This section determines the biaxial strain in its plane for which BiSb3Te3Se3 (single layer) attains a minimum direct gap of 0.808 eV, to within 0.010 eV, using PBEsol calculations in GPAW. It should be kept in mind that the runs are restricted to the settings -1.2, 0, +1.2 and +2.4 %.

Starting at +2.4 %, the calculation returns 0.785 eV.

With the first run at an extreme setting and its value too low, all remaining choices lay on one side. Of these, +1.2 % was taken next. Its result was 0.842 eV.

The search ends without a setting that meets the target of 0.808 eV. It lies between the results of +1.2 % and +2.4 %, two neighbouring settings, and neither is close enough. The nearer one is +2.4 %, which gives 0.785 eV. Joining the two results by a straight line, one would expect to reach the target at about +1.9 %.